Here is how I found the share of Cu replaced by Al at which SrCuO2 (P4/mmm) has a lattice parameter c of 3.434 Å, to within 0.002 Å. All runs were done with r2SCAN in the unnamed code. The settings open to us are 0, 8.33, 12.5 and 25 %, and no other values can be run.

To begin with I tried 25 %, which gave 3.418 Å.

Because the run at the end of the range already gave too low a value, the remaining candidates all lay on one side of it. Of those, 8.33 % was next, and it gave 3.439 Å.

A straight line through the last two runs reaches the target at about 12.3 %, and the nearest setting available is 12.5 %, which gave 3.435 Å.

Since this lies within the tolerance, the search was complete after three runs.